# Looking through crystals that contain vanadium for a given mean nearest-neighbour distance

Among 16 crystals that contain vanadium, I searched for one with a mean nearest-neighbour distance of 2.51 Å, within 0.04 Å. The calculations used TM in VASP, one candidate per run. Below is the mean atomic mass of each candidate, known before the search.

| candidate | structure | mean atomic mass (u) |
|---|---|---|
| MgV2ZnO6 | Amm2 | 28.76 |
| VCrB2 | Amm2 | 31.14 |
| VGaO4 | Cmcm | 30.78 |
| TaV2N3 | R32 | 54.14 |
| VS | WC type | 41.50 |
| V2In | I4/mmm | 72.23 |
| Ti7VC4 | R3m | 36.17 |
| VCuO2 | P6_3/mmc | 36.62 |
| VWB2 | Amm2 | 64.10 |
| VPt | Pmma | 123.01 |
| VAu | P4/nmm | 123.96 |
| VPb2O4 | I4/mmm | 75.62 |
| VAlO4 | Cmcm | 23.65 |
| TaVSi | P4/nmm | 86.66 |
| NbVN2 | Pmm2 | 42.97 |
| VMoN2 | P-6m2 | 43.73 |

The choice was guided by earlier results for crystals that contain vanadium. In those, a higher mean atomic mass mostly came with a larger mean nearest-neighbour distance.

The search began with VPt. That gives 2.66 Å. That is too high. So the next candidate has a lower mean atomic mass: TaVSi, at 86.66 u. It gives 2.49 Å. That matches the target of 2.51 Å. The search ends with this crystal, after two runs.